Finding the share of Sn replaced by Pb that gives a target volume per atom for CoSn2 (I4/mcm)

The aim is the share of Sn replaced by Pb at which CoSn2 (I4/mcm) has a volume per atom of 19.36 Å³ (tolerance 0.20 Å³). Runs were done with PET-OMat-S in UPET. Only 0, 25, 50, 75 and 100 % can be run, and nothing in between.

A first run at 0 % yields 18.59 Å³. Too low at the extreme setting means the remaining settings are all on one side. The next run uses 25 % and returns 19.25 Å³. That is close enough to 19.36 Å³ to be within the tolerance, so no further runs are needed.